The aim is to find the biaxial strain in the (0001) plane at which the band gap of BaAlGeH (P3m1) equals 1.148 eV to within 0.010 eV. Calculations were performed with HSE06@PBE in GPAW. The structures used in these calculations had previously been relaxed with PBEsol. The computed settings are restricted to -2, -1, 0, +1 and +2 %.

The initial calculation at 0 % yields 1.179 eV.

The result lies above the target. A second run at +1 %, needed to establish the direction, gives 1.114 eV. Between the adjacent settings 0 % and +1 % the result passes the target of 1.148 eV, but at neither setting is it within the tolerance. The best available setting is 0 % (1.179 eV). Interpolating linearly gives approximately +0.5 %.